I wanted to find out which of 13 crystals of three elements had a volume per atom of 22.82 Å³, within 0.90 Å³. The candidates were calculated one at a time with PET-MAD-S 1.6 in UPET.

The table below gives the mean atomic mass of every candidate, which was known before the search.

\begin{tabular}{lrr}
\hline
candidate & structure & mean atomic mass (u) \\
\hline
AlBiSe3 & R-3c & 94.58 \\
CuBiBr4 & R-3m & 98.69 \\
Sc5Ga2N7 & R-3m & 33.02 \\
In5Sb4As & Imm2 & 113.61 \\
GaPt2Sb & Pmn2\_1 & 145.41 \\
HfTiO4 & Pmmn & 48.39 \\
SrLa2In & Heusler & 120.06 \\
AlBO3 & R-3c & 17.16 \\
MoTeO6 & Cmcm & 39.94 \\
CaPbTe2 & P4/mmm & 125.62 \\
MgHg2O3 & P-3m1 & 78.91 \\
Al4As3P & R3m & 45.46 \\
AlCuTe2 & R-3m & 86.43 \\
\hline
\end{tabular}

Since earlier results for crystals of three elements mostly paired a higher mean atomic mass with a larger volume per atom, this was used to decide which candidate to try. I started with CaPbTe2, which gave 33.76 Å³. Because the result was too high, the search turned to a lower mean atomic mass. MgHg2O3, with a mean atomic mass of 78.91 u, gave 12.63 Å³. The last two results, joined by a straight line, pointed to a mean atomic mass of about 101.44 u. The next candidate was therefore CuBiBr4, with 98.69 u, and it gave 28.56 Å³. A linear estimate from the last two results placed the target at a mean atomic mass of about 91.56 u. The nearest candidate left was AlBiSe3 (94.58 u), which gave 23.77 Å³. Since the result was above the target, I moved to a lower mean atomic mass and took AlCuTe2 (86.43 u). This gave 22.67 Å³. This crystal was therefore the one sought, found after five runs.